**Tuning the volume per atom of GeB12C2 (Cm) by strain along [001] under uniaxial stress**

It is to be determined at which strain along [001] under uniaxial stress the volume per atom of GeB12C2 (Cm) reaches 8.12 Å³, within 0.01 Å³. This is answered by calculations with PET-MAD-S 1.6 in UPET 0.3.1. Runs are possible at the following settings only: -2.4, -1.2, 0, +1.2 and +2.4 %.

The search is started at 0 %, where 8.06 Å³ is found.

The value obtained so far is too low. Since stretching a crystal usually gives it more volume, the next run is made with +1.2 %, which gives 8.12 Å³.

The search therefore ends, the target of 8.12 Å³ having been reached within the tolerance after two runs.